Tuning the lattice parameter a of BaAl4 (I4/mmm) by pressure

The target is a lattice parameter a of 4.438 Å for BaAl4 (I4/mmm), with a tolerance of 0.010 Å. We vary the pressure and compute each setting with PBEsol in VASP 6.6.1. The setup permits runs at 0, 2, 4 and 8 GPa. No intermediate or further settings enter the calculation.

The first run, at 0 GPa, gives 4.520 Å. The current value is too high. Since pressure usually shortens the lattice parameters, the search moves to 2 GPa, which gives 4.462 Å. Since the last step helps but does not reach the target, we move on to 4 GPa and find 4.408 Å. Neither 2 GPa nor 4 GPa gives a result within the tolerance, although the target of 4.438 Å lies between them and no setting exists in between. The closer of the two is 2 GPa with 4.462 Å. Drawing a straight line between both results, we estimate 2.9 GPa.